This report tracks a search: we vary the biaxial strain in the (001) plane for GaP (zinc blende) until its minimum direct gap reaches 3.071 eV within 0.030 eV, calculating with PBE0@PBE in GPAW. The crystal structures come from an earlier relaxation with PBEsol. We restrict the search to -2.4, -1.2, 0, +1.2 and +2.4 %, since the setup allows runs at these settings only.

We begin with a run at +1.2 %, which gives 3.261 eV. Too high so far. To learn which way to go, we add a run at 0 %, which gives 3.476 eV. Drawing a straight line through the last two results, we expect the target at about +2.3 %. The closest setting we can use is +2.4 %, which gives 3.050 eV. The result matches 3.071 eV within the tolerance, and the search stops after three runs.